The pressure at which the band gap of AlBN2 (Amm2) reaches 4.578 eV, within 0.020 eV, is determined from calculations with r2SCAN0 in VASP. The crystal structures were relaxed beforehand with rev-vdW-DF2. Runs can be carried out at 0, 1, 2 and 4 GPa and at no other settings.

At 0 GPa, a value of 4.701 eV is obtained. With the first run placed at the extreme setting and its value too high, all remaining candidates lay on one side. Of these, 1 GPa was calculated next and yielded 4.569 eV. Since the deviation from 4.578 eV is within the tolerance, this setting was accepted and the search was terminated after two runs. By interpolating between the calculated points, a setting of about 0.93 GPa is estimated for a value of exactly 4.578 eV.